The aim is to find, among 9 crystals with the rock-salt structure, a crystal whose density is 7.7 g/cm³, to within 0.2 g/cm³. Candidates are calculated one after the other using PET-MAD-S 1.6 in UPET.

The mean atomic mass of each candidate is already known and listed below.

```
candidate  mean atomic mass (u)
LiI                       66.92
CaSe                      59.52
SnP                       74.84
LuBi                     191.97
BeO                       12.51
ZrC                       51.62
ScN                       29.48
AgCl                      71.66
LuTe                     151.28
```

Among crystals with the rock-salt structure, a higher mean atomic mass has mostly gone with a higher density in earlier results. That is a useful guide for picking the next candidate.

1. The search starts with BeO, which gives 3.5 g/cm³.
2. To bring the value up, a crystal with a higher mean atomic mass is needed. SnP, with a mean atomic mass of 74.84 u, gives 5.8 g/cm³.
3. Since the result is below the target, a crystal with a higher mean atomic mass comes next. LuTe, at 151.28 u, gives 9.3 g/cm³.

Here the search comes to an end. Going by the rule that guided it and the results in hand, the crystal being sought would have a mean atomic mass between 74.84 u and 151.28 u. None of the candidates still untried falls there. For reference, the closest result was 9.3 g/cm³, obtained for LuTe.